The question is which of 9 crystals that contain cobalt has a volume per atom of 16.3 Å³, within 0.5 Å³. The volume per atom is calculated with PBEsol in SIESTA, one candidate at a time. For all candidates, the mean atomic mass is available beforehand:

```
candidate	structure	mean atomic mass (u)
CoSe	NiAs type	69
FeCo2Pt	P2/m	92
V2CoO4	spinel	32
CoSb6Te2	P-62m	116
Hf2CoPd2Si4	Imm2	82
CoAuPb4	I422	181
Ti2CoMo	P4/mmm	63
Ta2Co3Mo3	Amm2	103
Co3NiGe4	R3	66
```

Within crystals that contain cobalt, those with a higher mean atomic mass have mostly shown a larger volume per atom in earlier results, and the selection follows this rule. First, Ti2CoMo is calculated, giving a volume per atom of 14.1 Å³. The value is too low, which points to a higher mean atomic mass. The next candidate, Hf2CoPd2Si4 at 82 u, gives 16.5 Å³. This is the crystal that matches 16.3 Å³, found after two runs.